We calculate the maximum lasting d-shell moment of 14 crystals of three elements with PBEsol+DMFT in w2dynamics, one candidate at a time, until one comes within 0.100 μB of 2.928 μB. Structure relaxation was done in an earlier step, using PBEsol. DMFT describes the paramagnet at 600 K. Each candidate's maximum instantaneous d-shell moment is known from previous calculations and is listed below.

```
candidate          max. instantaneous moment of a d shell (μB)
NiWO4 (P2/c)                                             1.871
MnNiGe (P6_3/mmc)                                        3.132
CsFeSb (P4/nmm)                                          2.292
BaTiSe3 (P4mm)                                           1.497
CaMn2As2 (P-3m1)                                         3.214
MnZn4Sn (R3m)                                            3.447
CrBiO3 (R3c)                                             3.035
Mn4Si3Ge (R3)                                            2.015
TaV3C4 (Pm-3m)                                           1.738
Zn3CuS4 (P-43m)                                          0.458
MnFeB (P4/nbm)                                           1.993
MnCoGe (P6_3/mmc)                                        3.092
CsNbS3 (Amm2)                                            1.653
Fe6SiPb (R-3m)                                           2.594
```

Earlier results for crystals of three elements show that those with a larger maximum instantaneous d-shell moment mostly have a larger maximum lasting d-shell moment. This guides which candidate to try next.

We start with CsNbS3, which gives 0.055 μB.

We need to go up, so we try MnZn4Sn, whose maximum instantaneous d-shell moment of 3.447 μB is larger. The calculation gives 3.291 μB.

The last two results, joined by a straight line, point to a maximum instantaneous d-shell moment near 3.246 μB. Running CaMn2As2, whose maximum instantaneous d-shell moment of 3.214 μB is the nearest among those left, gives 2.887 μB.

That matches 2.928 μB within the tolerance, so this crystal is the one, found after three runs.